**Target elastic constant C12 among crystals that contain cadmium**

Task: find which of 9 crystals that contain cadmium has an elastic constant C12 of 52.4 GPa, within 3.0 GPa. The elastic constant C12 is calculated for one candidate at a time with CHGNet 0.3.0 in the chgnet package. From earlier calculations, the candidates have the following values of volume per atom:

```
candidate,structure,volume per atom (Å³)
ZnCdCo4O8,F-43m,10.44
CdCoO2,P4/mmm,11.84
Cd2SeS,P-4m2,27.96
CdO,rock salt,13.65
CdCuO2,P4/mmm,11.77
MgZn4CdO6,P3m1,13.11
SrCdO2,P4/mmm,16.19
La2CdNiO6,R-3,12.92
Cd3Pd,Cu3Au type,19.28
```

In earlier results on crystals that contain cadmium, volumes per atom and elastic constants C12 mostly move in opposite directions, a larger volume per atom going with a lower elastic constant C12. The search relies on this.

The search starts with SrCdO2, whose elastic constant C12 comes out as 134.5 GPa. To lower the result, Cd2SeS is tried, with a larger volume per atom of 27.96 Å³. It gives 41.1 GPa. This is too low, so the next candidate has a smaller volume per atom: Cd3Pd, with 19.28 Å³. It gives 78.8 GPa. The search ended without a match. Based on the results so far and the search rule, the wanted crystal should have a volume per atom between 19.28 Å³ and 27.96 Å³, but no untried candidate falls in that range. The closest result was that of Cd2SeS, at 41.1 GPa.